Here we search 9 crystals of space group R3m for a density of 4.4 g/cm³, to within 0.2 g/cm³. Each candidate is calculated in turn with PBE, using VASP 6.6.1. The table below gives the known mean atomic mass of each candidate.

| candidate | mean atomic mass (u) |
|---|---|
| BiO | 112.49 |
| H3ClO | 10.89 |
| PbTe | 167.40 |
| ZrHfS3 | 73.18 |
| ZnS | 48.72 |
| RbTlS | 107.30 |
| CaB2 | 20.57 |
| Ca2I | 69.02 |
| SrTiO3 | 36.70 |

In earlier results for crystals of space group R3m, a higher density mostly came with a higher mean atomic mass, so the mean atomic mass serves as a guide. The search opens with Ca2I, and the result is 3.0 g/cm³. Below target. Next is RbTlS, chosen for its higher mean atomic mass (107.30 u), and it gives 4.8 g/cm³. Too high, so the next pick has a lower mean atomic mass. That is ZrHfS3, at 73.18 u, and it comes out at 4.5 g/cm³. This crystal fits the target, and the search ends here.